# Work function across films that contain phosphorus: search for a target value

Sought here is a crystal among 8 films that contain phosphorus with a work function of 4.954 eV, within 0.050 eV. Values come from PBEsol in the unnamed code, one candidate at a time.

The mean nearest-neighbour distance of each candidate is known from earlier calculations, as listed below.

```
candidate       crystal structure                    film  mean nearest-neighbour distance (Å)
Ta2AsP(11-20)               P-6m2                   8.3 Å                                 2.50
Mn4BP3(100)                     –  10 Å, B at the surface                                 2.17
NbP(110)                   I4_1md                   7.0 Å                                 2.45
Mn2P(10-10)                 P-62m                  15.6 Å                                 2.28
Mn2PtRuP2(100)             Pmn2_1                   7.3 Å                                 2.31
NbPSe(001)                   Immm                   6.2 Å                                 2.49
YP5(001)                   P2_1/m                  15.5 Å                                 2.29
La3PTe2(110)               I4/mmm                   9.5 Å                                 2.95
```

Among films that contain phosphorus, earlier results show that a larger mean nearest-neighbour distance mostly goes with a smaller work function, and the choice follows this.

With YP5(001) as the starting point, the result is 3.653 eV. With the value too low, Mn4BP3(100) is tried next for its smaller mean nearest-neighbour distance of 2.17 Å. Result: 4.984 eV. The search ends here, after two runs: this crystal meets the target, 4.954 eV.